This search aimed to find, among 13 crystals of space group I4/mmm, one whose density came within 0.30 g/cm³ of 5.57 g/cm³. Each candidate was calculated in turn with LDA using VASP. The following table lists the known mean atomic mass of each candidate.

<table>
<tr><th>candidate</th><th>mean atomic mass (u)</th></tr>
<tr><td>CuPd3</td><td>95.7</td></tr>
<tr><td>SrAl2Ag2</td><td>71.5</td></tr>
<tr><td>Ca2GeO4</td><td>31.0</td></tr>
<tr><td>Cu4WO4</td><td>55.8</td></tr>
<tr><td>LiAg2Au</td><td>104.9</td></tr>
<tr><td>ZrTa2C3</td><td>81.5</td></tr>
<tr><td>Sc3Al2N5</td><td>25.9</td></tr>
<tr><td>Co3Ru2Si10</td><td>44.0</td></tr>
<tr><td>Pb5Te2S3</td><td>138.7</td></tr>
<tr><td>CaAg3</td><td>90.9</td></tr>
<tr><td>Cd2SnTeSe2</td><td>104.8</td></tr>
<tr><td>ZrCo2Si2</td><td>53.1</td></tr>
<tr><td>Sn3TeS2</td><td>91.3</td></tr>
</table>

For crystals of space group I4/mmm, a higher mean atomic mass had mostly coincided with a higher density in earlier results, so candidates were selected with this in mind.

The search began with CuPd3, which gave 11.79 g/cm³.

Since the result was too high, the next candidate was chosen with a lower mean atomic mass. This was Sc3Al2N5 (25.9 u), which gave 4.31 g/cm³.

Based on a linear estimate from the last two results, the target corresponded to a mean atomic mass of about 37.7 u. Next came Co3Ru2Si10, the nearest remaining candidate (44.0 u), which gave 5.53 g/cm³.

The search therefore ended with this crystal, which came within the tolerance of the target.